Find the biaxial strain in the (100) plane that brings the density of ZrHf2WC4 (C2/m) to 11.612 g/cm³ within 0.010 g/cm³. Calculations use SevenNet-l3i5 in SevenNet 0.13.0. The runs are restricted to -1.5, -1, -0.5 and 0 %, and no other settings are available.

Run 1 at -1 %: 11.746 g/cm³. The value so far is too high. Since stretching a crystal usually lowers its density, the next setting to try is -0.5 %, which gives 11.677 g/cm³. A straight line through the two latest results meets the target near -0.03 %, so the next run is at 0 %: 11.608 g/cm³. This is within the tolerance of the target, so the search ends here.